# Searching among crystals of space group P6/mmm for a given bulk modulus

Here we search 12 crystals of space group P6/mmm for a bulk modulus of 89.3 GPa, allowing 10.0 GPa either way. Every calculation is a PBE run in VASP, made for one candidate before moving on. We begin with the mean nearest-neighbour distance of each candidate, known from previous calculations and set out below.

| candidate | mean nearest-neighbour distance (Å) |
|---|---|
| Zr | 2.99 |
| TlBi2 | 3.36 |
| Ti | 2.70 |
| Li3P | 2.45 |
| WS3 | 2.35 |
| ScH2Cl | 2.16 |
| BaLi2 | 3.32 |
| LaH2Cl | 2.50 |
| HfB2 | 2.05 |
| NaTl2 | 3.28 |
| NbB2 | 2.02 |
| MnB2 | 1.90 |

In earlier results for crystals of space group P6/mmm, those with a larger mean nearest-neighbour distance have mostly had a lower bulk modulus, so we choose candidates with this in mind.

The search opens with NbB2, which gives 288.2 GPa. To bring the value down, we move to Zr, whose mean nearest-neighbour distance of 2.99 Å is larger. Its result is 95.5 GPa. So this is the crystal we were seeking, and no further candidates need be examined.